## Finding the biaxial strain in the (010) plane that gives Al12SbAs9P2 (Pm) a chosen volume per atom

For Al12SbAs9P2 (Pm), which biaxial strain in the (010) plane gives a volume per atom of 23.93 Å³, within 0.06 Å³? We answer this with calculations in the unnamed code, using PBE. A run may be requested at -1.2, 0, +1.2 and +2.4 %, but not at any other setting.

We begin at 0 %, which gives 23.52 Å³.
The current value is too low. It is known that stretching a crystal usually gives it more volume, so the appropriate next step is +1.2 %, for which the value is 23.93 Å³.
The result falls within the tolerance, so no further runs are needed. In all, two runs were made.